At which pressure does the lattice parameter a of Al7CoCu4 (Cmm2) reach 4.564 Å, within 0.007 Å? We answer this with r2SCAN calculations in VASP. The accessible settings are restricted to 0, 4, 8 and 16 GPa.

The first run, at 0 GPa, gives 4.644 Å. The result so far is too high. Given that pressure usually shortens the lattice parameters, 8 GPa is run next and yields 4.568 Å. This satisfies the tolerance, and the search is complete after two runs.